Determination of the biaxial strain in the (0001) plane required for a target mean nearest-neighbour distance in AlTlSeS (R3m)

For AlTlSeS (R3m), the biaxial strain in the (0001) plane required to bring the mean nearest-neighbour distance to 2.7149 Å, within 0.0010 Å, was established by a series of optB88-vdW calculations with CP2K. No runs are possible at settings other than 0, +0.75, +1.5 and +2.25 %.

At 0 %, a value of 2.7079 Å was obtained.
The value obtained so far was too low. Since stretching a crystal usually moves its atoms apart, the search moved to +1.5 %, which gave 2.7231 Å.
A straight line through the last two runs reaches the target at about +0.69 %. The nearest available setting, +0.75 %, gave 2.7155 Å.
The deviation from the target of 2.7149 Å is smaller than the tolerance, and the search was stopped at this point.

A complete list of the runs, given in the order of execution, is provided in the table below.

```
strain (%)  mean nearest-neighbour distance (Å)
0                                        2.7079
1.5                                      2.7231
0.75                                     2.7155
```